## Finding the thickness of a film with (100) faces that gives Cs2PdI6 (I4/mmm) a desired electron affinity

We ask at which thickness of a film with (100) faces the electron affinity of Cs2PdI6 (I4/mmm) reaches 5.459 eV, within 0.010 eV, and answer this with r2SCAN calculations in GPAW. Runs are available at 4.6, 9.2, 13.8 and 18.5 Å and at no other settings.

Our first calculation was done at 9.2 Å. It yields 5.071 eV.

This is too low. We needed a second point to see which direction helps and chose 4.6 Å, which gives 4.871 eV.

We had moved the wrong way, so the next run was placed at 13.8 Å, on the other side. The result is 5.462 eV.

This meets the target of 5.459 eV within the tolerance, which concludes the search.